Task: find, among 9 crystals of space group P4_122, a crystal whose density is 5.5 g/cm³ (tolerance 0.1 g/cm³). Method: PBE, program: VASP 6.6.1, one candidate per run.

The candidates, with their known mean atomic mass:

| candidate | mean atomic mass (u) |
|---|---|
| Sn | 118.7 |
| P | 31.0 |
| SiO2 | 20.0 |
| Ge | 72.6 |
| B | 10.8 |
| C | 12.0 |
| MgH2 | 8.8 |
| Ta3Mo | 159.7 |
| Si | 28.1 |

Within crystals of space group P4_122, earlier results show that candidates with a higher mean atomic mass mostly have a higher density. The next candidate is chosen accordingly. First candidate: Ta3Mo, with 15.1 g/cm³. The last result is too high, so the next candidate has a lower mean atomic mass: P, with 31.0 u. It gives 2.1 g/cm³. A straight line through the last two results puts the target at a mean atomic mass of about 64.7 u. Of the remaining candidates, Ge comes nearest (72.6 u). It gives 5.1 g/cm³. Since the value is below the target, we move to a higher mean atomic mass and take Sn, whose mean atomic mass is 118.7 u. The result is 5.5 g/cm³. The result is within the tolerance, so this is the crystal that was looked for.